A search is made among 11 crystals that contain iron for a density of 10.20 g/cm³, within 0.30 g/cm³. One candidate at a time is calculated, with PBEsol in VASP.

Known in advance for all candidates is the mean atomic mass, given in the following table.

<table>
<tr><th>candidate</th><th>structure</th><th>mean atomic mass (u)</th></tr>
<tr><td>MnFeCoNi9</td><td>P4mm</td><td>58.2</td></tr>
<tr><td>Fe2PI</td><td>R-3m</td><td>67.4</td></tr>
<tr><td>MnFeCo2Pd4</td><td>Pmm2</td><td>81.8</td></tr>
<tr><td>BaFeO3</td><td>cubic perovskite</td><td>48.2</td></tr>
<tr><td>Mn3Fe8Co</td><td>R32</td><td>55.9</td></tr>
<tr><td>Fe3Ru</td><td>Imm2</td><td>67.2</td></tr>
<tr><td>FeNi4CuS8</td><td>F-43m</td><td>43.6</td></tr>
<tr><td>CrFeIr4Ge2</td><td>R-3m</td><td>127.7</td></tr>
<tr><td>MgFe2O4</td><td>I4_1/amd</td><td>28.6</td></tr>
<tr><td>FePtB2</td><td>Pmc2_1</td><td>68.1</td></tr>
<tr><td>Ba3Fe2SO5</td><td>P4/mmm</td><td>57.8</td></tr>
</table>

Among crystals that contain iron, a higher mean atomic mass has mostly gone with a higher density in earlier results. The choice is guided by this.

MgFe2O4 is calculated first. Its density comes out as 4.49 g/cm³.

The result is too low, so a crystal with a higher mean atomic mass is taken next: FePtB2, with 68.1 u. It gives 12.45 g/cm³.

Linear estimate: a mean atomic mass of about 56.9 u. Nearest remaining candidate: Ba3Fe2SO5, at 57.8 u. Result: 5.98 g/cm³.

A straight line through the last two points meets the target at a mean atomic mass of about 64.5 u. Fe3Ru is taken as nearest, at 67.2 u, and gives 10.33 g/cm³.

This crystal is the one sought, and the search ends.